Finding a crystal with a set density among crystals of three elements

This part of the report searches 17 crystals of three elements for one with a density of 1.56 g/cm³, within 0.30 g/cm³, and the density of each candidate is calculated in turn with PBE in VASP. For each candidate, the mean atomic mass is already known, as shown in the table below.

| candidate | mean atomic mass (u) |
|---|---|
| NbBiTe2 (P-3m1) | 139 |
| Zr3TiO8 (Amm2) | 37 |
| Na2MnCl4 (Pbam) | 35 |
| HgPbSe2 (R-3m) | 141 |
| Li2HN (R3m) | 7 |
| ZnCdPt2 (P4/mmm) | 142 |
| NiCu2Ag (P4/mmm) | 73 |
| VAsO4 (Cmcm) | 32 |
| SiC2N4 (Pn-3m) | 15 |
| Zr4HfS10 (R-3m) | 58 |
| Co2CuO4 (spinel) | 35 |
| YAlN2 (P-6m2) | 36 |
| GdB5C (P4mm) | 32 |
| Y3AlO6 (R3) | 39 |
| SrAu2O4 (I4_1/a) | 78 |
| Si3CO8 (C2) | 19 |
| NaLiO (half-Heusler) | 15 |

Earlier results for crystals of three elements show that those with a higher mean atomic mass mostly also have a higher density, and this trend was used to guide the choice of candidates.

1. The first candidate is Y3AlO6, whose density comes out as 5.02 g/cm³.
2. The result is too high, which points to a lower mean atomic mass. The next candidate is therefore Li2HN, with a mean atomic mass of 7 u, and it gives 1.43 g/cm³.

This is close enough to the target of 1.56 g/cm³, so this crystal is the one that was sought, found after two runs.